Which of these 14 crystals of two elements has a minimum direct gap of 2.248 eV, within 0.200 eV? We find out by calculating one candidate after another with PBE+D3 in CP2K 2026.2.

The mean atomic mass is known for all candidates. Here it is:

| candidate | structure | mean atomic mass (u) |
|---|---|---|
| ZnSe | P6_3mc | 72.18 |
| Si3N4 | I-43d | 20.04 |
| InSe | R3m | 96.90 |
| In2O3 | R-3c | 55.53 |
| AgI | P4/nmm | 117.39 |
| CdTe | zinc blende | 120.00 |
| Ge3N4 | P6_3/m | 39.13 |
| InP | wurtzite | 72.90 |
| GeS2 | P4_2/nmc | 45.58 |
| K3Bi | Fm-3m | 81.57 |
| BiBr3 | P-31m | 112.17 |
| SiC | zinc blende | 20.05 |
| GaAs | zinc blende | 72.32 |
| Li2S | antifluorite | 15.31 |

Among crystals of two elements, a higher mean atomic mass has mostly gone with a smaller minimum direct gap in earlier results, so the search uses that.

The first run, for InP, gives 0.532 eV.

Since that is too low, we pick a crystal with a lower mean atomic mass, namely Ge3N4 at 39.13 u. It gives 1.886 eV.

A linear estimate puts the required mean atomic mass at about 30.10 u. Among the remaining crystals SiC, at 20.05 u, is nearest. Its result is 4.584 eV.

So this is where the search stops. Going by the results so far and the rule we used to pick candidates, the crystal we want should have a mean atomic mass between 20.05 u and 39.13 u. None of the untried candidates falls in that range. The closest we got was Ge3N4's, at 1.886 eV.